Using G0W0@PBE in VASP, we search for the strain along [001] under uniaxial stress at which LiCl (rock salt) has a minimum direct gap of 9.03 eV, to within 0.01 eV. All structures used here were relaxed beforehand with PBEsol. Calculations are available only at -1.6, -0.8, 0, +0.8 and +1.6 %.

The first run, at +1.6 %, gives 8.99 eV. Starting from an extreme setting, the first run fell short of the target. With one side of the range excluded, 0 % was chosen next and gave 9.08 eV.

A straight line through the last two runs reaches the target at about +0.89 %. The nearest available setting, +0.8 %, gives 9.03 eV. This value falls within the tolerance, and no further runs are needed.